The goal is the biaxial strain in the (0001) plane that brings the longitudinal speed of sound of GaN (wurtzite) to 7.435 km/s, with a tolerance of 0.020 km/s. The runs use PBEsol in Quantum ESPRESSO 7.5. Only the settings -3, -2, -1 and 0 % are available for runs.

The first run, at 0 %, gives 7.377 km/s. An extreme setting gives the first value, and that value is too low. The search therefore continues on the one remaining side with −2 %, which returns 7.547 km/s. A straight line through the last two runs reaches the target at about −0.7 %. The nearest available setting is −1 %, which gives 7.467 km/s. Between −1 % and 0 % there is no further setting, and the target of 7.435 km/s sits between their results. Neither is within the tolerance. The search reports −1 % as the closest, at 7.467 km/s, and estimates by a straight line that the target lies near −0.6 %.